Among 12 crystals of space group R-3, we look for a shear modulus of 75 GPa, with a tolerance of 2 GPa. The shear modulus is calculated with SevenNet-0 in SevenNet, one crystal after another.

From earlier calculations, the candidates have the following volumes per atom.

```
candidate  volume per atom (Å³)
NaAuC2N2                 18.610
SiPbB2O6                 10.729
La3LuO6                  17.272
ScFeO3                   11.276
Li2TaPO6                  9.110
GePbB2O6                 11.415
Li2IrOsO6                10.127
SnPbB2O6                 12.480
LuGaO3                   11.807
TaPb2BiO6                15.643
Mg2TiSiO6                 9.828
La2AlBiO6                14.250
```

Earlier work on crystals of space group R-3 shows that their shear moduli mostly fall as their volumes per atom grow, so the volume per atom of a candidate is a fair guide to its shear modulus. The first candidate is LuGaO3, and its shear modulus comes out as 63 GPa. The result is below the target. Next is SiPbB2O6, with a smaller volume per atom of 10.729 Å³, which gives 55 GPa. This goes against the rule of thumb, since SiPbB2O6 moved away from the target. The volume per atom is clearly not the only factor, and the search goes on. We need a higher value, so we choose Mg2TiSiO6 with its smaller volume per atom of 9.828 Å³. It gives 75 GPa. This crystal meets the target of 75 GPa, so the search stops after three runs.